# Screening crystals of space group Pm for a target longitudinal speed of sound

Calculations with PET-MAD-S 1.6 in UPET are used to identify which of 10 crystals of space group Pm has a longitudinal speed of sound of 4.68 km/s, within 0.10 km/s. The candidates are treated one at a time.

Prior to the search, the mean atomic mass of each candidate is known. These values are given below.

| candidate | mean atomic mass (u) |
|---|---|
| Ga2In2AsN3 | 60.75 |
| Zr4GeBi7 | 158.37 |
| Nb4W3Mo | 127.39 |
| ScAlGa2N4 | 33.43 |
| Zn4TeSe2S | 72.39 |
| TiNb2MoS8 | 48.84 |
| BaCa7Pb16 | 155.54 |
| Pt3IrSi4 | 111.22 |
| TiW3Ge8 | 98.37 |
| Cu6MoSnS8 | 53.28 |

Within crystals of space group Pm, earlier results show a lower longitudinal speed of sound mostly accompanying a higher mean atomic mass, which guides the selection.

The first candidate is TiNb2MoS8, whose longitudinal speed of sound comes out as 6.15 km/s. As the value exceeds the target, the next candidate is chosen with a higher mean atomic mass. This is TiW3Ge8 (98.37 u), which yields 5.29 km/s. A straight line through the last two results puts the target at a mean atomic mass of about 133.50 u. Nb4W3Mo comes nearest among those left, at 127.39 u. It gives 4.46 km/s. A straight line through the last two results puts the target at a mean atomic mass of about 119.70 u. Of those left, Pt3IrSi4 comes nearest (111.22 u), and it gives 4.68 km/s. The search is complete, since this crystal meets the target, 4.68 km/s.